The question is at which biaxial strain in the (11-20) plane the minimum direct gap of NaS (P6_3/mmc) reaches 1.07 eV, within 0.01 eV. Calculations with PBEsol in VASP 6.6.1 answer it. Calculations are available only at -3, -1.5, 0, +1.5 and +3 %, so the answer must be chosen from these settings.

In the first run, at +1.5 %, the value obtained is 1.15 eV.

The value is too high so far, and the direction of change is not yet known, so +3 % is tried next. The result is 1.07 eV.

With this result inside the tolerance, the search stops.